### Biaxial strain in the (001) plane and the volume per atom of LaCd2Ru2B (P4/mmm)

Search for the biaxial strain in the (001) plane that brings the volume per atom of LaCd2Ru2B (P4/mmm) to 19.50 Å³, within 0.05 Å³. The values are calculated with optB88-vdW in CP2K. Runs can be made only at 0, +1.5, +3 and +4.5 %. Settings in between cannot be run.

The search begins at 0 %, with a result of 18.92 Å³. Because stretching a crystal usually gives it more volume and the current value is too low, the next setting to try is +3 %. This yields 19.53 Å³. This lies within the tolerance. The search ends. Interpolation between the runs puts exactly 19.50 Å³ at about +2.85 %.